# Searching crystals of space group Cmmm for a wanted value of band gap

Out of 13 crystals of space group Cmmm, the aim was to find one with a band gap of 1.80 eV, allowing 0.10 eV. Candidates were calculated one after another with WC in GPAW.

Each candidate's volume per atom had been calculated earlier. The values were as follows.

| candidate | volume per atom (Å³) |
|---|---|
| SiGeO4 | 8.7 |
| AuSn | 21.3 |
| WMo | 15.6 |
| ZrSiO4 | 10.3 |
| TiSiO4 | 9.2 |
| TiNb | 16.9 |
| NbW | 16.5 |
| ScAsO4 | 10.6 |
| ScPO4 | 9.6 |
| WMoSi2Ge2 | 14.2 |
| Ta2O5 | 13.8 |
| ScTaO4 | 11.8 |
| ScSbO4 | 11.8 |

Earlier data on crystals of space group Cmmm showed a larger volume per atom mostly paired with a smaller band gap. The next candidate was chosen with this in mind. The search started with WMo. Its band gap was 0.00 eV. The last value fell short of the target, so TiSiO4, with its smaller volume per atom of 9.2 Å³, was calculated next, giving 1.09 eV. The value lay below the target, so the search moved to a smaller volume per atom. For SiGeO4, with 8.7 Å³, the calculation gave 2.89 eV. After three runs, the search was stopped. The results gathered and the guiding rule placed the volume per atom of the wanted crystal between 8.7 Å³ and 9.2 Å³, but no remaining candidate had a value there. Of the crystals computed, TiSiO4 came closest, with 1.09 eV.